**What biaxial strain in the (0001) plane gives BaSr2P2O8 (R-3m) the minimum direct gap we want?**

The question here is which biaxial strain in the (0001) plane brings the minimum direct gap of BaSr2P2O8 (R-3m) to 5.36 eV, within 0.02 eV. We answer it with PBE calculations in VASP. Only 0, +1.5, +3 and +4.5 % are available as settings for the runs.

At 0 %, the first calculation comes out at 5.50 eV. The opening run sat at one end of the range of settings, and its value was too high. With only one direction left to explore, we move to +3 %, which produces 5.22 eV. A straight line through the last two runs reaches the target at about +1.5 %. The nearest available setting is +1.5 %, which gives 5.37 eV. That is within the tolerance, so the search ends here after three runs.